**Searching crystals of four elements for a target transverse speed of sound**

Goal: a transverse speed of sound of 2.663 km/s ± 0.100 km/s among 15 crystals of four elements. Candidates are calculated one by one (MACE-MPA-0, MACE 0.3.16).

The mean atomic mass, already known, is listed for each candidate:

| candidate | structure | mean atomic mass (u) |
|---|---|---|
| NaRu2BiO6 | P4/mmm | 53.01 |
| Al3In2As3P2 | R3m | 59.73 |
| ZrHf2NbO8 | P2 | 55.76 |
| ZrHfMoN3 | Imm2 | 67.95 |
| NaLaTi2O6 | Pmm2 | 35.36 |
| MnFe2Co2Ni7 | P2/m | 57.95 |
| La2TlCdAg4 | P4/mmm | 128.26 |
| Cu2GeSnO6 | R3 | 41.44 |
| In2Ni2SnSb | P-4m2 | 97.92 |
| Cd4B3SbO10 | Cm | 42.43 |
| La2AlNiO6 | C2/m | 45.95 |
| Mg2ZnCdO4 | C2/m | 36.30 |
| Fe3NiCuPt | Pm | 80.81 |
| YSc2In2N5 | C2/m | 47.85 |
| CsSnPbCl5 | Fmmm | 79.51 |

Among crystals of four elements, a higher mean atomic mass has mostly gone with a lower transverse speed of sound in earlier results, and the choice follows this.

Mg2ZnCdO4 comes first and yields 3.456 km/s. Above the target, so a higher mean atomic mass is needed: Al3In2As3P2, at 59.73 u, gives 2.728 km/s. This is the crystal sought. The search took two runs.